Tuning the density of LaYO3 (C2/m) by biaxial strain in the (001) plane

For LaYO3 (C2/m), the biaxial strain in the (001) plane giving a density of 6.240 g/cm³, within 0.010 g/cm³, is located through SevenNet-0 calculations in SevenNet. The answer must come from runs at -3, -2, -1 and 0 %, since these are the only settings that can be computed.

The first run, at -2 %, gives 6.152 g/cm³. The value is too low. Since stretching a crystal usually lowers its density, the next run uses -3 %, which gives 6.245 g/cm³. With this result inside the tolerance, the search ends. It took two runs.